Selecting films that contain magnesium by their ionisation energy

We looked for an ionisation energy of 6.81 eV, within 0.10 eV, among 14 films that contain magnesium. One candidate at a time was calculated with HSE06@PBE in GPAW 26.7.0. The geometries come from an earlier relaxation with r2SCAN.

Earlier calculations provide the band gap for every candidate. These values are given in the following table.

```
candidate         crystal structure    film  band gap (eV)
MgHfIn2O6(11-20)              P-3m1   3.5 Å           3.59
MgInBr3(001)                   Pnma   7.6 Å           3.86
MgTe(10-10)                  P6_422  14.2 Å           2.41
MgCdS2(11-20)                  R-3m  11.4 Å           1.82
MgTe2(110)                     Pa-3  12.4 Å           1.68
MgCd5SeS5(10-10)               P31m  18.6 Å           2.51
NaMgSb(101)                  P4/nmm  11.8 Å           1.12
MgGeN2(11-20)                   R3m   9.6 Å           1.93
MgS2(11-20)                    R-3m   5.9 Å           2.10
MgF2(001)                    rutile   7.5 Å           8.14
MgZn2Se3(010)                  Imm2   6.1 Å           3.17
MgGeO3(001)                    Pnma   9.9 Å           3.59
MgHg2S3(11-20)                 P3m1   4.1 Å           2.75
MgSnAs2(110)                  I-42d   8.6 Å           1.49
```

For films that contain magnesium, earlier results indicate that the ionisation energy is mostly higher where the band gap is larger. The choice of candidates follows this trend. The first calculation, for MgCd5SeS5(10-10), gave 6.68 eV. To raise the result, the next candidate needed a larger band gap. MgHg2S3(11-20), with 2.75 eV, gave 6.55 eV. The result for MgHg2S3(11-20) moved away from the target, against the rule of thumb. So the band gap is not all that counts. To raise the result, the next candidate needed a larger band gap. MgZn2Se3(010), with 3.17 eV, gave 6.78 eV. It is therefore the crystal that was looked for. The search required three runs.